**Matching the band gap of Zr3HfO8 (R-3m) to a goal through the pressure**

We want to find the pressure at which Zr3HfO8 (R-3m) has a band gap of 3.530 eV, give or take 0.005 eV. To find it, we run PBE calculations in CP2K. The available settings are limited to 0, 2.5, 5 and 7.5 GPa.

Starting at 0 GPa, the result is 3.461 eV. The value from the first run, made at one end of the range of settings, is too low. The remaining candidates all lie on one side of it. Taking 5 GPa next, we get 3.519 eV. That moved toward the target without reaching it. The next run is further on, at 7.5 GPa, and gives 3.546 eV. Neither 5 GPa nor 7.5 GPa, which are neighbours among the settings, gives a result within the tolerance, although the target of 3.530 eV lies between their results. The closest is 5 GPa, with 3.519 eV. A straight line between the two points reaches the target at about 6.0 GPa.